## Finding the share of In replaced by Cd at which In2AsP (P-4m2) reaches a target lattice parameter c

At which share of In replaced by Cd does the lattice parameter c of In2AsP (P-4m2) come to 6.0598 Å, within 0.0020 Å? This is determined with SevenNet-0 in SevenNet 0.13.0. Calculations are available only at 0, 6.25, 12.5 and 25 %.

At 6.25 %, the first run yields 6.0641 Å. The value is too high. Since a single run gives no direction, a second run follows at 12.5 %, giving 6.0756 Å.

The step was in the wrong direction. A run at 0 %, on the opposite side, gives 6.0590 Å. The target of 6.0598 Å is thus met within tolerance, after three runs. Exactly 6.0598 Å corresponds, by interpolation between runs, to about 0.98 %.